**Finding a crystal with a chosen surface energy among films that contain antimony**

The goal is to find which of 10 films that contain antimony has a surface energy of 0.42 J/m², within 0.03 J/m². The surface energy is calculated with LDA in CP2K, one candidate at a time.

Earlier calculations provide the mean nearest-neighbour distance of all candidates. These values are listed below.

| candidate | crystal structure | film | mean nearest-neighbour distance (Å) |
|---|---|---|---|
| Ni3Sn2Sb2(001) | C2/m | 15.3 Å | 2.530 |
| AlSb(110) | Cmcm | 4.2 Å | 2.663 |
| NaMgSb(001) | P4/nmm | 7.6 Å | 3.042 |
| ScNi2Sb(110) | Heusler | 6.5 Å | 2.569 |
| Al5SbAs2P2(010) | Imm2 | 4.0 Å | 2.355 |
| In3SbAsP(100) | Imm2 | 6.5 Å | 2.611 |
| BiSbTe2S(010) | Pm | 6.3 Å | 2.714 |
| Ga2BSb2As(100) | Imm2 | 4.0 Å | 2.206 |
| In2SbAs(110) | I-42d | 8.9 Å | 2.655 |
| BSbO4(100) | I-4 | 12.0 Å | 1.525 |

Among films that contain antimony, a larger mean nearest-neighbour distance mostly goes with a lower surface energy. This is known from earlier results. It helps us choose the next candidate. First, In2SbAs(110) is calculated. The result is 0.57 J/m². This is too high. The next choice is BiSbTe2S(010), which has a larger mean nearest-neighbour distance of 2.714 Å. Its result is 0.52 J/m². Since the value is too high, the search moves to a larger mean nearest-neighbour distance. The next candidate is NaMgSb(001), with 3.042 Å. It gives 0.30 J/m². After three runs, no matching crystal was found. The search rule and the earlier results set the expected mean nearest-neighbour distance between 2.714 Å and 3.042 Å. However, no untried candidate has a mean nearest-neighbour distance in this interval. The nearest result belongs to BiSbTe2S(010), with a value of 0.52 J/m².